## Crystals of space group I4_1/amd: selection of a crystal with a given band gap

For 12 crystals of space group I4_1/amd, the task is to find one whose band gap equals 0.909 eV within 0.200 eV, by calculating the band gap of single candidates in GPAW 26.7.0 with LDA. For guidance, the mean atomic mass of every candidate, known in advance, is tabulated below.

| candidate | mean atomic mass (u) |
|---|---|
| Cu4O3 | 43 |
| NaAlS2 | 29 |
| LiInO2 | 38 |
| GeO2 | 35 |
| ZrSiO4 | 31 |
| SiO2 | 20 |
| ZrO2 | 41 |
| In2S3 | 65 |
| TiAl | 37 |
| ZrHfC2 | 73 |
| LiAg | 57 |
| SnO2 | 50 |

For crystals of space group I4_1/amd, earlier results indicate that the band gap is mostly smaller where the mean atomic mass is higher. The candidates are chosen on this basis.

ZrHfC2 was calculated first and yielded 0.000 eV.

Being below the target, the result points to a lower mean atomic mass. For In2S3 (mean atomic mass 65 u), the calculation gave 0.914 eV.

This crystal reproduces 0.909 eV within the tolerance and is therefore the one that was looked for.